**Finding the biaxial strain in the (001) plane that gives Ni2PdPtGe4 (Pm) a target volume per atom**

For Ni2PdPtGe4 (Pm), I searched for the biaxial strain in the (001) plane that brings the volume per atom to 14.720 Å³ ± 0.030 Å³. All runs used PBEsol in VASP. I can only run calculations at the following settings: -2.4, -1.2, 0, +1.2 and +2.4 %.

I started at -2.4 % and obtained 14.238 Å³.

The value so far is too low. Since stretching a crystal usually gives it more volume, I moved to 0 %, which gave 14.550 Å³.

From a straight line through the last two runs I expected the target near +1.3 %. The run at +1.2 %, the nearest setting, gave 14.713 Å³.

The result lies within the tolerance of the target, so no further runs are needed.